**Matching a wanted minimum direct gap within crystals that contain arsenic**

This section looks for a minimum direct gap of 4.528 eV, within 0.200 eV, among 12 crystals that contain arsenic. We compute the minimum direct gap of each candidate separately, with PBEsol in VASP. For each candidate, the volume per atom is known from earlier work. The table collects these results.

```
candidate            volume per atom (Å³)
Al3BiAsP (Imm2)                    24.652
IrAsSe (P2_13)                     17.497
AlGa2In2As5 (I-4m2)                24.867
Al3GaAsP3 (Pmm2)                   20.972
TlAsF6 (R-3)                       15.337
Ag3AsO3 (R3c)                      13.755
AlGa2As3 (I-4m2)                   22.794
Al3Ga2Sb4As (Imm2)                 27.677
Al3InAs4 (P-43m)                   24.105
ScAlAsP (Cc)                       23.872
SrLi2MgAsPO8 (P3)                  11.146
Al3SbAs2 (I-4m2)                   24.947
```

In earlier results for crystals that contain arsenic, the volume per atom and the minimum direct gap mostly move in opposite directions. A larger volume per atom thus points to a smaller minimum direct gap. This guides the choice.

We start with AlGa2As3. The calculated minimum direct gap is 0.828 eV. The result is too low. We turn to a smaller volume per atom and choose SrLi2MgAsPO8 (11.146 Å³). It yields 4.369 eV. The crystal matches the target within the tolerance. The search ends.